Picking out a crystal with the right density of states near the Fermi level from crystals that contain fluorine

We have 12 crystals that contain fluorine, and we want to find one with a density of states near the Fermi level of 0.48 states/eV per atom, within 0.03 states/eV per atom. The density of states near the Fermi level is calculated with PBE in the unnamed plane-wave code, one candidate at a time. The following table gives one value per candidate: its mean nearest-neighbour distance, as found in earlier calculations.

```
candidate     structure  mean nearest-neighbour distance (Å)
PdPtF6              R-3                                2.011
Li2NbF6           P-31m                                2.015
K2AgF4             C2/m                                2.341
Mo2P3F3            Cmmm                                2.148
CoF3               R-3c                                1.908
NiCuF4             Cmmm                                2.013
Rb2IrF6           P-3m1                                2.211
K2AuF4             C2/m                                2.350
Li2VF6            P-31m                                1.912
ZrCoF6            Fm-3m                                2.027
ScHF       half-Heusler                                2.206
YHF        half-Heusler                                2.348
```

Earlier calculations on crystals that contain fluorine show a trend that guides our choice: crystals of this kind with a larger mean nearest-neighbour distance mostly have a lower density of states near the Fermi level.

To begin, we calculate ScHF and obtain a density of states near the Fermi level of 0.61 states/eV per atom. Since the value exceeds the target, the next candidate should have a larger mean nearest-neighbour distance. The calculation for K2AgF4, whose mean nearest-neighbour distance is 2.341 Å, gives 0.60 states/eV per atom. The result is above the target. Moving to a larger mean nearest-neighbour distance leads to K2AuF4, whose mean nearest-neighbour distance is 2.350 Å. The calculation gives 0.50 states/eV per atom. Because this result is within the tolerance, this crystal is the one we were looking for.